This section records a search for the pressure at which the Grüneisen parameter of Re (hcp) equals 2.61 to within 0.07. All runs used PET-OMAD-S in UPET. The answer has to come from runs at 0, 2, 4 and 8 GPa, as I cannot run at any other setting.

The first run, at 4 GPa, gives 3.03. This is above the target. To learn which way to go, I made a second run at 0 GPa and obtained 2.47. The target lies between the results at 0 GPa and 4 GPa, so I ran 2 GPa, which lies between them. It gives 2.83. Between the adjacent settings 0 GPa and 2 GPa, the results bracket 2.61, but both miss it by more than the tolerance. The closest is 0 GPa, which gives 2.47. Interpolating linearly, I would expect 2.61 at about 0.8 GPa.